The question: at which strain along [100] under uniaxial stress does the density of LaTaO4 (Cmc2_1) reach 7.789 g/cm³, within 0.006 g/cm³? Calculations with SevenNet-0+D3(BJ) in SevenNet 0.13.0 answer it. Runs are available only at -3, -1.5, 0, +1.5 and +3 %.

The search starts at +1.5 %, which gives 7.697 g/cm³. So far the value is too low. We know that stretching a crystal usually lowers its density. The search therefore moves to 0 %. The result is 7.736 g/cm³. Draw a straight line through the last two results. It meets the target near -2.0 %. We run the nearest setting, -1.5 %, and get 7.769 g/cm³. By a linear estimate, the target lies at about -2.4 %. The nearest setting available is -3 %, which yields 7.801 g/cm³. Consider the neighbours -3 % and -1.5 %. One result lies below 7.789 g/cm³, the other above. Both lie outside the tolerance. The closer of the two is -3 %, at 7.801 g/cm³. Drawing a straight line between them gives about -2.4 % for the target.